Biaxial strain in the (11-20) plane as a route to a target volume per atom in NbMoN2 (P-3m1)

For NbMoN2 (P-3m1), we seek the biaxial strain in the (11-20) plane at which the volume per atom comes to 10.32 Å³ within 0.02 Å³, using PET-OMAD-S calculations in UPET 0.3.1. Calculations are available only at 0, +1, +2 and +3 %, so the answer must be chosen from these settings.

A first calculation at 0 % yields 10.20 Å³. The value so far is too low. Since stretching a crystal usually gives it more volume, the next run uses +2 %, which gives 10.47 Å³.

From a linear estimate based on the last two runs, the target should lie near +0.9 %. The run at +1 %, the nearest available setting, gives 10.33 Å³. This agrees with the target of 10.32 Å³ within the tolerance, so the search ends after three runs.